Sought is the biaxial strain in its plane at which Al2SeS (single layer) has a maximum zone-centre phonon frequency without LO shift of 469.29 cm⁻¹ (within 0.80 cm⁻¹). Calculations with PBEsol in GPAW 26.7.0 are used for this. No settings other than 0, +1, +2 and +3 % are accessible for the runs.

A starting run at 0 % yields 474.91 cm⁻¹. Too high a value was returned by the first run, made at an extreme setting. This left settings on a single side, of which +2 % was taken next. It gave 463.88 cm⁻¹. Linear estimation from the last two runs points to about +1.0 %, so +1 % is used as the nearest setting. This yields 469.31 cm⁻¹. This result is accepted, as it falls within the tolerance of the target. The search required three runs.